Runs with PBEsol in GPAW are used to locate the share of Sn replaced by C at which the density of states near the Fermi level of Ge3Sn (P3m1) equals 0.093 states/eV per atom, within 0.006 states/eV per atom. Only the following settings are open for runs: 33.3, 50, 83.3 and 100 %.

Run 1, at 33.3 %, gives 0.080 states/eV per atom.
The starting setting was the end of the available range, and its value was too low. The search can move in one direction only. Next: 83.3 %, giving 0.147 states/eV per atom.
The last two runs, joined by a straight line, put the target near 43 %. At 50 %, the nearest setting, the result is 0.109 states/eV per atom.
The target 0.093 states/eV per atom falls between the results of the neighbouring settings 33.3 % and 50 %. Neither is within tolerance. Best available: 33.3 %, 0.080 states/eV per atom. By linear interpolation the target would be reached near 41 %.

Runs, in chronological order:

| share replaced (%) | DOS within 0.4 eV of the Fermi level (states/eV per atom) |
|---|---|
| 33.3 | 0.080 |
| 83.3 | 0.147 |
| 50 | 0.109 |